Using r2SCAN in VASP, we vary the biaxial strain in the (110) plane for ZrCoBi (half-Heusler) until its density comes to 9.73 g/cm³, within 0.03 g/cm³. We can run the calculations at 0, +1.5, +3 and +4.5 %, and at no other settings.

Starting at 0 %, we get 10.08 g/cm³. Because stretching a crystal usually lowers its density, a value that is too high calls for +3 % next. This run gives 9.73 g/cm³. This is within the tolerance, so the search ends here.